The biaxial strain in the (0001) plane at which Si3Sn (R3m) reaches a given mean nearest-neighbour distance

We seek the biaxial strain in the (0001) plane at which Si3Sn (R3m) has a mean nearest-neighbour distance of 2.479 Å, to within 0.001 Å, and determine it with GFN1-xTB calculations in tblite 0.8.0. We are restricted to the settings -1.5, -0.75, 0, +0.75 and +1.5 %, since these are the only ones for which calculations can be run.

A first calculation at 0 % yields 2.469 Å. It helps here to recall that stretching a crystal usually moves its atoms apart. The value obtained so far is too low, so the next run uses +0.75 %, on the side this indicates, and yields 2.474 Å. A straight line through the last two points meets the target at about +1.50 %. The nearest available setting, +1.5 %, yields 2.479 Å. This lies within the tolerance of the target, so the search ends after three runs.